Sought: a crystal among 8 crystals of space group I4/mmm with an effective electron mass of 0.297 mₑ, to within 0.010 mₑ. Calculations use r2SCAN+D3(BJ) in the unnamed plane-wave code, one candidate after another.

Each candidate's band gap is known from earlier calculations and appears in the following table.

| candidate | band gap (eV) |
|---|---|
| PbF4 | 2.719 |
| SrCa2F6 | 7.771 |
| Na2La2Zr3O10 | 3.860 |
| Sc3In2N5 | 0.675 |
| YSc2InN4 | 1.013 |
| Na2La2Sn3O10 | 2.620 |
| YSc2GaN4 | 0.886 |
| YSc2AlN4 | 0.747 |

The choice rests on earlier results for crystals of space group I4/mmm, in which a larger band gap mostly comes with a larger effective electron mass. The search starts with PbF4, which gives 0.674 mₑ. Too high, so the search moves to a smaller band gap. Sc3In2N5, at 0.675 eV, gives 0.301 mₑ. It is therefore the crystal that was sought, and no further candidates need checking.